This search goes through 9 films with (001) faces looking for an ionisation energy of 7.146 eV (tolerance 0.100 eV). Each candidate is calculated on its own, using PBE in the unnamed code. The table below gives the band gap of each candidate, taken from earlier calculations.

```
candidate        crystal structure                     film  band gap (eV)
SrMoO4(001)                 I4_1/a                   12.2 Å           3.63
RbBH4(001)                   F-43m                   10.4 Å           5.60
HfO2(001)                   P2_1/c                   10.6 Å           4.28
SiGeO4(001)                   P2_1                   14.3 Å           2.78
Mg2ZnO3(001)                  Immm                   18.2 Å           1.49
PbSeO3(001)                 P2_1/m                    6.4 Å           3.72
Sr2Ca3Br10(001)                  –  11 Å, Sr at the surface           4.08
FeSiO3(001)                   C2/c                    9.9 Å           0.23
PbS(001)                 rock salt                   15.1 Å           0.87
```

For films with (001) faces, past results show band gap and ionisation energy mostly rising together: a larger band gap, a higher ionisation energy. That steers the search. Run 1 is PbS(001), and the ionisation energy comes out as 4.399 eV. Below target. Next is HfO2(001), with a larger band gap (4.28 eV). Result: 7.136 eV. This is the crystal we were looking for, found after two runs.